This brief seeks the biaxial strain in the (100) plane that brings the volume per atom of ScAl2Ga2InN6 (Cm) to 12.20 Å³ within 0.01 Å³, using PBEsol in VASP 6.6.1. Calculations are restricted to -0.5, 0, +0.5 and +1 %, with no values in between.

At 0 %, the first result is 12.17 Å³. Current value: too low. As stretching a crystal usually gives it more volume, the search turns to +1 %, which returns 12.30 Å³. With the target bracketed by 0 % and +1 %, the next run is at +0.5 %, which gives 12.24 Å³. The search ends without a match. The target of 12.20 Å³ falls between the results for neighbouring settings 0 % and +0.5 %, yet both miss the tolerance. 0 % comes closest, with 12.17 Å³, and linear interpolation puts the target near +0.21 %.